Target: a mean nearest-neighbour distance of 2.476 Å for Si2Ge3Sn (P3m1), within 0.001 Å. I vary the biaxial strain in the (0001) plane and calculate with GFN1-xTB, using tblite 0.8.0. I can only run the calculation at 0, +1, +2 and +3 %.

I begin with 0 % and get 2.472 Å. The value so far is too low. Since stretching a crystal usually moves its atoms apart, I moved to +1 %, which gave 2.476 Å. That meets the target of 2.476 Å, and I end the search.